This search covers 13 crystals that contain strontium. The target is an elastic constant C11 of 138.78 GPa, within 9.00 GPa. SevenNet-l3i5 calculations in SevenNet 0.13.0 are run for one candidate at a time. The table below gives the formation energy of each candidate, taken from earlier calculations.

| candidate | structure | formation energy (eV/atom) |
|---|---|---|
| BaSr2O3 | P-3m1 | −2.63 |
| BaSrHfTiO6 | F-43m | −3.23 |
| Sr3NbAlO7 | I4mm | −2.86 |
| Sr2NbAlO6 | Fm-3m | −2.95 |
| SrZnO2 | R-3m | −2.00 |
| Sr2AsF | P4/mmm | −2.16 |
| SrZn2Ga2 | P4/nmm | −0.36 |
| SrZnAlSi2 | P3m1 | −0.24 |
| SrBi2O6 | P-31m | −1.37 |
| SrScIr4 | F-43m | −0.47 |
| SrNbO3 | cubic perovskite | −2.76 |
| Sr3HfNb2O9 | P-3m1 | −2.93 |
| Ba2SrNb3O9 | P-3m1 | −2.76 |

For crystals that contain strontium, earlier results link the formation energy and the elastic constant C11. Where the formation energy is higher, the elastic constant C11 is mostly lower. This guides the selection.

First, BaSrHfTiO6 is calculated. The result is 296.22 GPa. Too high, so we move to a higher formation energy. The candidate is SrBi2O6, at −1.37 eV/atom. The calculation yields 143.55 GPa. This crystal meets the requirement. The search ends after two runs.